Problem: from 12 crystals that contain niobium, find a crystal with a formation energy of -2.365 eV/atom (tolerance 0.100 eV/atom). The formation energy is computed with PBEsol in VASP 6.6.1 for one candidate at a time.

The table below gives the mean nearest-neighbour distance of every candidate, taken from earlier calculations.

```
candidate,structure,mean nearest-neighbour distance (Å)
TaNbAl10,P312,2.7862
Ta2NbN5,Cmc2_1,1.9901
ZrHfNb4,F-43m,2.8937
NbAlRu,Amm2,2.5927
TaNbMo4,F-43m,2.7567
KScNb2O6,P4/mmm,2.1433
Ta2Nb2CN3,Cmmm,2.1730
Ba2Sc4ZrNbO12,Pm,2.1304
NbVO4,Pmn2_1,1.9242
ZrNbGe2O8,I-4m2,1.8154
TaNb3N4,P3m1,1.9700
TaNbO4,P2_1/c,2.0096
```

The choice is guided by a trend seen in earlier results for crystals that contain niobium: where the mean nearest-neighbour distance is larger, the formation energy is mostly higher.

1. The first candidate is NbAlRu. Its formation energy comes out as -0.337 eV/atom.
2. Since the value exceeds the target, we turn to a crystal with a smaller mean nearest-neighbour distance, TaNb3N4 (1.9700 Å). Its result is -0.923 eV/atom.
3. The result is above the target. The next candidate should have a smaller mean nearest-neighbour distance, and ZrNbGe2O8 (mean nearest-neighbour distance 1.8154 Å) gives -2.331 eV/atom.

The search ends here after three runs: this crystal meets the target.